**Search over biaxial strain in the (110) plane for a target maximum zone-centre phonon frequency without LO shift in Li2O (antifluorite)**

This report covers a search for the biaxial strain in the (110) plane that gives Li2O (antifluorite) a maximum zone-centre phonon frequency without LO shift of 529.3 cm⁻¹ within 0.5 cm⁻¹, based on PBEsol calculations in the unnamed plane-wave code. No settings other than 0, +0.8, +1.6 and +2.4 % can be run.

At 0 %, the first calculation yields 535.1 cm⁻¹.

With +1.6 %, the next run gives 529.1 cm⁻¹. This follows from the first run, which used the outermost setting and returned a value that was too high, so only one side of the range was left to search.

The search ends here, since the result is close enough to the target. Total: two runs.

An interpolation between the runs places exactly 529.3 cm⁻¹ at about +1.547 %.